**A search over share of Pb replaced by Mg for the wanted shear modulus of PbS (rock salt)**

The goal is a shear modulus of 33.42 GPa for PbS (rock salt), within 0.60 GPa. We look for the share of Pb replaced by Mg that gives it. The runs use PBEsol in VASP. The catch is that runs exist for 0, 25, 50, 75 and 100 % and for nothing in between.

First try: 100 %. That gives 55.21 GPa. With the extreme setting yielding an excessive value in the first run, the remaining candidates all lie on a single side. The subsequent calculation at 50 % returns 37.42 GPa.

The trend is right. We just need more of it, so we run at 25 %. That gives 34.48 GPa. Right direction, too small a step. We push on to 0 %. The result is 33.00 GPa. That result falls inside the tolerance. The search ends here, with four runs in total.

This table puts every run from the text in one place. It keeps the order in which they ran.

```
share replaced (%)  shear modulus (GPa)
100                               55.21
50                                37.42
25                                34.48
0                                 33.00
```